The task is to find the pressure at which LaTaSi2O8 (I-4m2) has a band gap of 3.037 eV, within 0.004 eV, using PBE in CP2K. Calculations are available only at the following settings: 0, 2.5, 5 and 7.5 GPa.

The run at 0 GPa comes first and gives 3.006 eV. Because the first setting lay at the limit of the range and the value came out too low, only one side is left to search. The run at 2.5 GPa gives 3.038 eV. The value falls inside the tolerance around the target, 3.037 eV, and the search ends. Interpolation between the runs places exactly 3.037 eV at about 2.42 GPa.